Among 13 crystals that contain cadmium, I looked for one with an effective electron mass of 0.056 mₑ, within 0.010 mₑ, calculating one at a time with r2SCAN in the unnamed code. For each candidate, the band gap is known from previous calculations:

| candidate | band gap (eV) |
|---|---|
| CdSiO3 (Imm2) | 2.269 |
| Mg4ZnCdO6 (Pm) | 3.193 |
| Mg2Cd2HgSe5 (C2) | 1.478 |
| ZnCdHgSe3 (P3m1) | 0.406 |
| Zn2Cd3Te5 (R3m) | 1.202 |
| MgCdPb2P4 (I-4) | 0.309 |
| Mg2ZnCdO4 (P4/mmm) | 0.892 |
| Mg3ZnCd2Te6 (P31m) | 1.852 |
| GaCd2AgSe2S2 (Fmm2) | 1.184 |
| AlCd2AuSe4 (I-42m) | 0.683 |
| Mg2Cd2HgTe5 (C2) | 1.512 |
| Al3GaCd4As4S4 (R3m) | 1.561 |
| Mg2Zn2CdSe5 (I-4m2) | 1.985 |

Among crystals that contain cadmium, a larger band gap has mostly gone with a larger effective electron mass in earlier results. That steered which candidate I picked next.

First up was GaCd2AgSe2S2, with a result of 0.130 mₑ. To bring the value down, I chose ZnCdHgSe3, with a smaller band gap of 0.406 eV, and it gave 0.050 mₑ. This one fits, and the search ended after two runs.